In this section I look among 12 crystals with the rock-salt structure for one whose static permittivity is 7.8, to within 0.4. Each candidate was calculated in turn with r2SCAN+D3(BJ)-ATM, using the unnamed plane-wave code.

Earlier calculations provide the band gap of every candidate, and I collect them here.

```
candidate  band gap (eV)
CaSe               2.479
CaO                4.196
MgSe               2.507
SrO                3.796
KF                 6.989
MgS                3.497
LiF               10.474
NaI                4.528
NaH                4.449
LiH                3.609
LiCl               7.433
NaF                7.366
```

Earlier results for crystals with the rock-salt structure show that those with a larger band gap mostly have a lower static permittivity. I use this to guide the choice of the next candidate. A first calculation, for KF, gives 5.3. Since the value falls short of the target, the next candidate should have a smaller band gap. I chose NaI (4.528 eV) and obtained 6.6. The result is below the target. Moving to a smaller band gap, I took SrO, at 3.796 eV, which gives 16.5. The straight line through the previous two points meets the target at a band gap near 4.439 eV. I chose NaH, at 4.449 eV, as the nearest remaining candidate and found 8.1. I stop here, since this crystal meets the target of 7.8.